The question is which of 10 crystals of four elements has an effective hole mass of 0.086 mₑ, within 0.010 mₑ. I calculated the effective hole mass for one candidate at a time, with PBEsol+D3 in SIESTA. The structures were not relaxed with the method used here. That step was done with PBE.

Here is the band gap of each candidate, taken from earlier calculations.

```
candidate    structure  band gap (eV)
ZnCdTeSe            Pm            0.6
Al2B4P5N            Cm            0.9
Mg2GeSnN4           Pc            1.7
AlIn2As2P         P3m1            0.4
Al5InAs5P           Cm            1.4
Al3Ga2As2P3        R3m            1.2
Al4B2P5N            P1            1.0
AlGa2AsP2         P3m1            1.1
Al2In4As5P          P1            0.4
AlB5P5N           P31m            0.4
```

Earlier results tell us something about crystals of four elements. When the band gap is larger, the effective hole mass is mostly larger too. I relied on that. The search began with Al2B4P5N. That gives 0.392 mₑ. Too high, so I picked AlIn2As2P, whose band gap is smaller at 0.4 eV. Its result is 0.087 mₑ. The answer is AlIn2As2P, at 0.087 mₑ.